Search over share of Cu replaced by Zn for the distance to the site's neighbours of CuBS2 (I-42d)

The share of Cu replaced by Zn at which CuBS2 (I-42d) has a distance to the site's neighbours of 2.3067 Å (tolerance 0.0010 Å) is determined from a series of r2SCAN calculations with the unnamed plane-wave code. Calculations are available only at 0, 6.25, 10 and 25 %.

Run 1: 10 %, result 2.3089 Å. This is too high. The direction of the dependence is not yet known, so a second run is made at 6.25 %. It gives 2.3063 Å. The deviation from the target 2.3067 Å is within the tolerance, so the search stops here.